Target: an effective hole mass of 2.904 mₑ (within 0.100 mₑ) among 15 crystals that contain barium. Candidates are calculated one at a time with PBEsol using VASP.

The following values of minimum direct gap come from earlier calculations on the candidates.

| candidate | structure | minimum direct gap (eV) |
|---|---|---|
| BaHfSi3O9 | P-6c2 | 4.97 |
| BaZrHfPbO6 | I-4 | 3.42 |
| BaSrIn2As2 | Pm | 0.80 |
| Ba2SrSi6N2O12 | P3 | 4.91 |
| Ba2Ca2BiAsS | I4mm | 0.39 |
| BaSrHfSnO6 | P4/mmm | 2.21 |
| BaCaZr2O6 | Cmmm | 3.25 |
| BaMoSe4 | I4_1/a | 0.53 |
| BaSrAs4O12 | P2/m | 3.47 |
| Ba3Nb2SnO9 | P6_3/mmc | 1.93 |
| Ba3SeS2 | P-3m1 | 2.05 |
| BaAlInO4 | R3m | 2.14 |
| BaSn2PbO6 | Imm2 | 1.76 |
| BaZr2O5 | C2/m | 3.34 |
| BaH2 | Pnma | 3.16 |

Among crystals that contain barium, a larger minimum direct gap has mostly gone with a larger effective hole mass in earlier results. The choice of the next candidate relies on this, within crystals that contain barium only. A first calculation for BaCaZr2O6 yields 1.221 mₑ. The result falls short of the target. Next is Ba2SrSi6N2O12, whose minimum direct gap is larger at 4.91 eV, and it gives 1.979 mₑ. The next candidate, BaHfSi3O9, has a larger minimum direct gap of 4.97 eV and gives 2.901 mₑ. This crystal is the one that was looked for. No further candidates are checked.